# What biaxial strain in the (110) plane gives GaP (zinc blende) the minimum direct gap we want?

At which biaxial strain in the (110) plane does the minimum direct gap of GaP (zinc blende) reach 1.33 eV, give or take 0.02 eV? Calculations with PBEsol in Elk can answer that. The atomic positions and cell shapes come from an earlier relaxation with r2SCAN. Only -1, 0, +1 and +2 % are available as settings for the runs.

We start at 0 % and get 1.74 eV. That lies above the target. To see which way to go, a second run is made at +1 %, and it gives 1.54 eV. On a straight line through the last two points, the target sits at about +2.0 %. The closest setting available is +2 %, with a result of 1.33 eV. That is within the tolerance, so the search ends here after three runs.

Here is the full list of runs, set out in the order in which they were made.

| strain (%) | minimum direct gap (eV) |
|---|---|
| 0 | 1.74 |
| 1 | 1.54 |
| 2 | 1.33 |